### Searching crystals that contain tin for a target effective hole mass

This search covers 13 crystals that contain tin. The goal is an effective hole mass of 3.3 mₑ within 0.1 mₑ, and we calculate candidates one at a time using SCAN in VASP 6.6.1. All calculations start from structures relaxed with PBEsol.

Below is the minimum direct gap of each candidate, as found in earlier calculations.

| candidate | minimum direct gap (eV) |
|---|---|
| Si6Ge7Sn (R3) | 1.576 |
| TiSnPb2O6 (P4mm) | 2.453 |
| ZrTiSn2O6 (P4/mmm) | 1.514 |
| Si5SnC6 (P3m1) | 2.719 |
| Si2GeSnO8 (Pmmm) | 2.954 |
| SiSnSe4 (C2) | 1.275 |
| Si5GeSn2 (Cmm2) | 0.385 |
| GeSnO4 (P6_3) | 3.088 |
| SiGe2SnO8 (Imm2) | 2.339 |
| Hf2GeSnO8 (Cmmm) | 2.539 |
| HfSnPb2O6 (I4mm) | 3.050 |
| BaCa2Sn3O9 (P4/mmm) | 2.977 |
| Na2MoSnO6 (R-3) | 2.812 |

For crystals that contain tin, earlier calculations suggest that the minimum direct gap and the effective hole mass tend to rise together: a larger minimum direct gap mostly means a larger effective hole mass. That guides which candidate to try.

1. To start, we calculate Si5SnC6 and get 0.6 mₑ.
2. Below the target. GeSnO4 has a larger minimum direct gap, 3.088 eV, and gives 3.2 mₑ.

That matches the target of 3.3 mₑ, and the search ends after two runs.